Here is a search problem. Which of these 11 crystals of space group P3m1 that contain oxygen has a volume per atom of 14.51 Å³ to within 0.09 Å³? We answer it with SIESTA at the PBE level, one candidate after another.

The candidates and their known mean atomic mass are as follows.

```
candidate   mean atomic mass (u)
ZnCdO2                     52.45
Mg3Zn5O8                   32.99
AlGaCO                     31.18
Zn5CoO6                    40.15
LuYO3                      62.37
LaAlO3                     42.78
AlAuO2                     63.99
MgZn4Cd3O8                 46.94
Zn2SO                      44.70
MgZn3O4                    35.56
Zn2SnO3                    49.58
```

To choose the next candidate, we use a trend from earlier results for crystals of space group P3m1 that contain oxygen: where the mean atomic mass is higher, the volume per atom is mostly larger too.

Starting with AlGaCO, we get 12.51 Å³.

Being below the target, the result points to a higher mean atomic mass. For Zn2SnO3 (mean atomic mass 49.58 u), the calculation gave 14.39 Å³.

The last two results define a straight line that meets the target at a mean atomic mass of around 50.75 u. The nearest remaining crystal is ZnCdO2 (52.45 u), which gives 14.55 Å³.

The result is close enough, so the search can stop here with this crystal.